We have 15 crystals that contain barium and want the one whose elastic constant C13 is 35.06 GPa, within 3.00 GPa. Each candidate gets its own r2SCAN calculation in the unnamed plane-wave code, one after another. Here is the volume per atom for each candidate, taken from earlier calculations:

| candidate | structure | volume per atom (Å³) |
|---|---|---|
| Ba8As4H2O | I4/mmm | 31.01 |
| BaCl2 | P-62m | 29.45 |
| BaNbS3 | P6_3/mmc | 23.72 |
| Ba3ZrSn2O9 | P-3m1 | 14.34 |
| Ba2TiPbO6 | P4/mmm | 14.25 |
| Ba2ZrSnO6 | P4/mmm | 14.49 |
| BaSrSbCl | P4/mmm | 37.18 |
| BaSrHfTiO6 | P4/nmm | 13.36 |
| BaGa2 | P4/nmm | 28.11 |
| BaHgSe2 | R-3m | 44.08 |
| CsBa2AsBr2 | P-6m2 | 41.43 |
| BaCu2S2 | I4/mmm | 19.11 |
| BaSr2MgGe2O8 | P-3m1 | 13.90 |
| BaO | NiAs type | 20.54 |
| Ba3Sn2O7 | I4/mmm | 15.47 |

Earlier results for crystals that contain barium show that a larger volume per atom mostly goes with a lower elastic constant C13, and we use that to pick the next candidate.

Beginning with BaCl2, we get an elastic constant C13 of 25.08 GPa. The value is too low. The next choice is therefore BaGa2, which has a smaller volume per atom of 28.11 Å³, and its result is 19.52 GPa. The rule of thumb let us down with BaGa2, whose result moved away from the target. The volume per atom is only part of the picture, and we continue. Since that is too low, BaNbS3, with a smaller volume per atom of 23.72 Å³, is next. Result: 22.42 GPa. We're below the target, so we pick BaCu2S2, whose volume per atom of 19.11 Å³ is smaller. That gives 49.49 GPa. Following a straight line through the last two results lands at a volume per atom near 21.57 Å³. BaO, at 20.54 Å³, is the nearest remaining match, and it gives 35.38 GPa. This is the one we wanted, and the search ends after five runs.